## Screening crystals of space group P6_3/mmc that contain tellurium for a target maximum zone-centre phonon frequency without LO shift

Among 11 crystals of space group P6_3/mmc that contain tellurium, we search for one with a maximum zone-centre phonon frequency without LO shift of 117 cm⁻¹, within 9 cm⁻¹. Candidates are calculated one at a time with PBEsol in VASP 6.6.1.

Each candidate's mean atomic mass is already available, as listed below.

| candidate | mean atomic mass (u) |
|---|---|
| PbTe | 167 |
| KLiTe2 | 75 |
| CaTe | 84 |
| LiTaTe2 | 111 |
| RbTlTe2 | 136 |
| GaInTe3 | 113 |
| KLiTe | 58 |
| RbAuTe | 137 |
| KAuTe | 121 |
| InAuTe | 146 |
| KCuTe | 77 |

Among crystals of space group P6_3/mmc that contain tellurium, a higher mean atomic mass has mostly gone with a lower maximum zone-centre phonon frequency without LO shift in earlier results. The search uses this as a guide.

PbTe comes first and gives 106 cm⁻¹. The value is below the target. A candidate with a lower mean atomic mass, RbAuTe at 137 u, gives 118 cm⁻¹. The result is within tolerance, and the search ends with this crystal after two runs.